**A target elastic constant C44 among crystals that contain carbon**

The candidates are 16 crystals that contain carbon. The goal is an elastic constant C44 of 27.1 GPa, within 6.0 GPa. Each candidate is calculated separately with MACE-MPA-0 in MACE 0.3.16. For each candidate, the formation energy is already known from earlier calculations. The table shows these values.

| candidate | structure | formation energy (eV/atom) |
|---|---|---|
| Hf5As4C | R-3m | -0.8946 |
| Hf2Nb2MoC5 | R-3m | -0.5978 |
| Zr2NbCN2 | I4mm | -1.2762 |
| TaNbMoC3 | I4mm | -0.3829 |
| AlFe3C | Pm-3m | -0.1633 |
| ZrMoCS | P-6m2 | -0.7914 |
| Ru4Si3C | R3 | -0.2285 |
| HfTaSiC | P4/mmm | -0.2364 |
| HfSiC2 | P6_3mc | 0.0605 |
| Ge2Sn2Pb3C3 | P3m1 | 0.8192 |
| TaNb2CN2 | P-3m1 | -0.8526 |
| TaNbV2C4 | P4/mmm | -0.5006 |
| ZnSnTeC | R3m | 0.4359 |
| NiP4C3 | I-42m | 0.3476 |
| Zr5C2N3 | I4/mmm | -1.4262 |
| Rb4CoAuC4 | P-3m1 | 0.1067 |

Among crystals that contain carbon, a higher formation energy mostly goes with a lower elastic constant C44. The search uses this to choose the next candidate.

The search starts with TaNbV2C4. The result is 144.3 GPa.

This result is too high. The next candidate therefore has a higher formation energy. It is Ge2Sn2Pb3C3, with a formation energy of 0.8192 eV/atom. Its result is 5.8 GPa.

The last two results define a straight line in formation energy. This line meets the target near 0.6162 eV/atom. ZnSnTeC is nearest to that, at 0.4359 eV/atom, and gives 8.6 GPa.

The value is too low. NiP4C3 is calculated next, because its formation energy of 0.3476 eV/atom is lower. The result is 23.9 GPa.

The sought crystal has been found. No further candidates are checked.